### The maximum zone-centre phonon frequency without LO shift of crystals that contain europium: selection of a crystal with the wanted value

The maximum zone-centre phonon frequency without LO shift is calculated with MACE-MPA-0 in MACE for one candidate at a time, until one of 10 crystals that contain europium gives 219 cm⁻¹ within 20 cm⁻¹.

For each candidate, the mean nearest-neighbour distance from previous calculations is shown in the table below.

| candidate | structure | mean nearest-neighbour distance (Å) |
|---|---|---|
| EuTiSO2 | P4/mmm | 2.229 |
| EuZnSe2 | R-3m | 2.830 |
| SrEuTi2O6 | I-42m | 2.108 |
| Eu2ZrTiO6 | P4/mmm | 2.153 |
| EuZnS2 | R-3m | 2.704 |
| CaEu | WC type | 3.910 |
| EuGdO2 | R3m | 2.296 |
| EuAlPtGe2 | Imm2 | 2.620 |
| NaEuGa6 | P4/mmm | 3.019 |
| SrEuGa8 | C2/m | 2.735 |

Earlier results for crystals that contain europium show that those with a larger mean nearest-neighbour distance mostly have a lower maximum zone-centre phonon frequency without LO shift. This is used to guide the choice of candidates. A maximum zone-centre phonon frequency without LO shift of 300 cm⁻¹ is obtained for EuAlPtGe2, the first candidate. Since the value is too high, EuZnSe2 is calculated next for its larger mean nearest-neighbour distance of 2.830 Å. The result is 158 cm⁻¹. The linear estimate based on the last two results is a mean nearest-neighbour distance of 2.740 Å. SrEuGa8, with 2.735 Å, is the closest candidate left, and 219 cm⁻¹ is obtained. This crystal is therefore the one that was sought, and the search ends.